The aim of this search is to identify, among 16 crystals that contain boron, one whose volume per atom equals 9.2 Å³ to within 0.3 Å³. Each candidate was calculated individually with VASP 6.6.1 at the PBE+U level. The table below lists the candidates together with their mean atomic mass, which is known in advance.

\begin{tabular}{lr}
\hline
candidate & mean atomic mass (u) \\
\hline
FeB2O4 (C2/c) & 20.2 \\
V5BO9 (Cmc2\_1) & 27.3 \\
DyFe3B4O12 (R32) & 28.3 \\
CaFeBO4 (Ccc2) & 24.4 \\
CsNiBF6 (Imma) & 35.2 \\
Gd5Re2B2C5 (Cmmm) & 88.6 \\
SrCrB3O7 (Cmme) & 23.7 \\
EuReBC (Pmmn) & 90.2 \\
Eu2Rh9B6 (P6/mmm) & 76.2 \\
Eu3Pt7B2 (R-3m) & 153.6 \\
EuHoNi8B2 (P6/mmm) & 67.3 \\
BaFe2B2O7 (Cmcm) & 31.9 \\
Sr2CrB2O7 (P-42\_1m) & 30.1 \\
Co2BO3F (Pnma) & 28.0 \\
Gd3WB7 (Cmcm) & 66.5 \\
Eu3Pd6PtB2 (R-3m) & 109.3 \\
\hline
\end{tabular}

Previous results for crystals that contain boron show a general tendency for the volume per atom to be larger when the mean atomic mass is higher, and candidates were chosen with this in mind.

We began with Eu3Pd6PtB2, obtaining a volume per atom of 17.6 Å³. Being above the target, this result points to a lower mean atomic mass. FeB2O4, with 20.2 u, was therefore calculated next and gives 8.4 Å³. A linear estimate from the two most recent results places the target near a mean atomic mass of 27.9 u. The nearest remaining candidate is Co2BO3F, with 28.0 u, which yields 10.3 Å³. Since the result is too high, a candidate with a lower mean atomic mass was selected, namely SrCrB3O7 (23.7 u), which gives 9.4 Å³. Its value matches the target of 9.2 Å³ within the tolerance, so this is the crystal being looked for.